## Finding the pressure that sets the lattice parameter c of HfNi2Si2 (I4/mmm)

Here the pressure is varied until the lattice parameter c of HfNi2Si2 (I4/mmm) lies within 0.01 Å of 9.62 Å. Every run uses PBE and the program VASP 6.6.1. Runs are available at 0, 3, 6 and 9 GPa only, so the answer must be sought among these settings.

We begin at 0 GPa and obtain 9.69 Å.

As the current value is too high and pressure usually shortens the lattice parameters, the search moves to 6 GPa. This gives 9.62 Å. This meets the target of 9.62 Å within the tolerance, and the search ends after two runs.